There are 11 crystals that contain oxygen to choose from, and the one wanted has a density of 4.453 g/cm³, to within 0.200 g/cm³. Its density is found by calculations with PBEsol in VASP, done for one candidate after another.

Before the search starts, the mean atomic mass of each candidate is known. The values are given below.

```
candidate      structure  mean atomic mass (u)
TlW2BiO6            Pmm2                    88
CrMoO6              P4mm                    30
MoPbO4            I4_1md                    61
Hf2Ti3O10           C2/m                    44
CaHgO2              R-3m                    68
Y2ScInO6              R3                    43
Sc2CrN2O2          P-6m2                    29
KIO3                 R3m                    43
YAlO3               Imma                    33
NbSnPb2O6           I4mm                    72
Sr4ZrHf2TiO12       P4/m                    52
```

The choice of candidates was guided by a trend seen in earlier results for crystals that contain oxygen: those with a higher mean atomic mass mostly have a higher density. For the first candidate, YAlO3, the calculated density is 5.402 g/cm³. The result lies above the target, so Sc2CrN2O2 is tried next, as its mean atomic mass is lower (29 u). It gives 4.397 g/cm³. This matches the target of 4.453 g/cm³ within the tolerance, so the search among the crystals ends here.